### Dependence of the change in volume per atom of Al3NiW (I4mm) on pressure

The question addressed was at what pressure the change in volume per atom of Al3NiW (I4mm) would be -5.65 %, with a tolerance of 0.20 %. It was answered by a series of rev-vdW-DF2 calculations in VASP 6.6.1. Runs were possible only at the following settings: 2.5, 5, 7.5 and 10 GPa.

Starting at 7.5 GPa, the calculation gave a value of -4.44 %. The value was above the target. To establish the direction of change, a second run was made at 2.5 GPa, and it gave -1.60 %. A linear estimate from the last two runs placed the target near 9.6 GPa. The run was made at the closest available setting, 10 GPa, and gave -5.71 %. As this was within the tolerance, the search stopped at that point.